Using PET-OMat-S in UPET, we look for the biaxial strain in the (001) plane that brings the density of AlBN2 (Cm) to 3.094 g/cm³, within 0.005 g/cm³. Here the calculation accepts only a few settings, namely -1, -0.5, 0, +0.5 and +1 %.

At +0.5 %, our first run yields 3.066 g/cm³. So far the result is too low. We know that stretching a crystal usually lowers its density. This points us to 0 %, and the run there gives 3.093 g/cm³. We are now within the tolerance, so no further run is needed. The search takes two runs in total.